This memo reports a search among 9 films with (0001) faces for one with a work function of 3.8 eV, to within 0.1 eV. Candidates are calculated one after another with PBE using GPAW.

Earlier calculations give the mean nearest-neighbour distance for every candidate, as listed below.

| candidate | crystal structure | film | mean nearest-neighbour distance (Å) |
|---|---|---|---|
| GaRu3(0001) | P6_3/mmc | 4.4 Å | 2.59 |
| Al3Ni2(0001) | – | 12 Å, Ni at the surface | 2.48 |
| Pb(0001) | hcp | 8.9 Å | 3.51 |
| Li3Al2(0001) | R-3m | 14.1 Å | 2.70 |
| Cu(0001) | hcp | 10.5 Å | 2.57 |
| Li5Sn2(0001) | R-3m | 6.6 Å | 2.72 |
| Pt2Si3(0001) | P6_3/mmc | 6.1 Å | 2.43 |
| MoSi2(0001) | P6_222 | 8.8 Å | 2.50 |
| Fe3Ni2(0001) | R-3m | 4.1 Å | 2.35 |

Among films with (0001) faces, a larger mean nearest-neighbour distance has mostly gone with a smaller work function in earlier results, and the search uses this as a guide.

GaRu3(0001) was calculated first and gives 4.8 eV. Next, Li5Sn2(0001), picked for its larger mean nearest-neighbour distance of 2.72 Å because the last value was too high. It returns 2.8 eV. Drawing a straight line through the last two points places the target near a mean nearest-neighbour distance of 2.66 Å. Li3Al2(0001) (2.70 Å) is nearest among those left and gives 4.2 eV. Search status: closed without a match. Based on the results so far and the rule guiding the search, the wanted crystal should have a mean nearest-neighbour distance between 2.70 Å and 2.72 Å. None of the untried candidates falls in that range. The closest result was that of Li3Al2(0001), at 4.2 eV.